### Selecting from crystals of two elements by density

Among 9 crystals of two elements, one with a density of 14.22 g/cm³, within 0.10 g/cm³, is sought. Candidates are calculated one at a time with PBEsol+D3(BJ) in GPAW 26.7.0.

The mean atomic mass of each candidate is already known:

| candidate | structure | mean atomic mass (u) |
|---|---|---|
| SrO | rock salt | 51.8 |
| GaN | wurtzite | 41.9 |
| InP | zinc blende | 72.9 |
| CaO | rock salt | 28.0 |
| BN | wurtzite | 12.4 |
| HfN | rock salt | 96.2 |
| MgB2 | P6/mmm | 15.3 |
| BaSi2 | CdI2 type | 64.5 |
| AgCl | rock salt | 71.7 |

For crystals of two elements, earlier results link a higher mean atomic mass to a higher density in most cases, which guides the choice of candidate.

The first candidate is BN, with a density of 3.55 g/cm³. That is too low, so a crystal with a higher mean atomic mass comes next: HfN, with 96.2 u. It gives 14.27 g/cm³. That meets the target of 14.22 g/cm³, and the search stops after two runs.